The aim of this search is to find the pressure at which the minimum direct gap of MgSnBi2O6 (Cm) reaches 2.969 eV, within 0.005 eV. Each run is a PBE calculation in GPAW 26.7.0. No run can be made at settings other than 0, 2.5, 5 and 7.5 GPa.

The starting point is 2.5 GPa, and the result there is 3.012 eV.

That is higher than needed. To find out which way to go, a second run is made at 7.5 GPa, with the result 2.930 eV.

A straight line through the last two runs reaches the target at about 5.1 GPa. The nearest available setting is 5 GPa, which gives 2.968 eV.

That is close enough to the target of 2.969 eV, and the search stops after three runs.

Here is the complete set of runs from this workflow, arranged by the order of execution.

| pressure (GPa) | minimum direct gap (eV) |
|---|---|
| 2.5 | 3.012 |
| 7.5 | 2.930 |
| 5 | 2.968 |